**Matching a target change in volume per atom in NiSi2 (fluorite) through the pressure**

Here the goal is a change in volume per atom of −7.59 % for NiSi2 (fluorite), within 0.30 %, and the setting to vary is pressure. All runs use r2SCAN in VASP. The available runs are at 4, 8, 12 and 16 GPa, and computing at any other setting was not possible.

I began at 4 GPa and got −2.31 %. With the first run at the end of the range already too high, the search could only move one way. Running 8 GPa gave −4.34 %. The last two results, joined by a straight line, hit the target at roughly 14.4 GPa. So next is 16 GPa, giving −7.77 %. Done: 16 GPa gives −7.77 %, close enough to −7.59 %, after three runs.